Among 11 crystals that contain oxygen, a crystal with a volume per atom of 13.6 Å³ ± 0.2 Å³ is sought. Candidates are calculated one by one with PET-OMat-S in UPET 0.3.1.

Known mean atomic mass of the candidates:

| candidate | structure | mean atomic mass (u) |
|---|---|---|
| ScBiO3 | R3m | 60 |
| ZrHf2SiO8 | I-4m2 | 50 |
| AlNi2O4 | spinel | 30 |
| Ba2MgIrO6 | Fm-3m | 59 |
| La3TiAl2O9 | P4/mmm | 44 |
| Ca2CdNiO6 | P4/mmm | 35 |
| Li2Cr3SO8 | R-3m | 24 |
| Ce2O3 | P-3m1 | 66 |
| Ti2AlO4 | spinel | 27 |
| ZrNb2SiO8 | Pmm2 | 36 |
| Ba2WO5 | Pnma | 67 |

Trend for crystals that contain oxygen from earlier results: higher mean atomic mass, mostly larger volume per atom. The search follows this trend.

ZrNb2SiO8 is taken first. Result: 10.9 Å³. The result is too low. Ba2MgIrO6, with a higher mean atomic mass of 59 u, follows and gives 13.7 Å³. With a deviation from 13.6 Å³ inside the tolerance, this crystal is the one sought.